The density of B2AsN (P-4m2) is to reach 4.90 g/cm³ within 0.01 g/cm³. The strain along [110] under uniaxial stress needed is found by calculations with PBEsol in VASP. Runs are possible only at -3, -1.5, 0, +1.5 and +3 %.

Starting at 0 %, the result is 4.85 g/cm³.

As stretching a crystal usually lowers its density, a value that is too low points to -3 %. That run gives 4.94 g/cm³.

By a straight line through the last two runs, the target lies at about -1.7 %. Run at -1.5 %, the nearest available: 4.89 g/cm³.

This meets the target: 4.89 g/cm³ at -1.5 %, reached in three runs.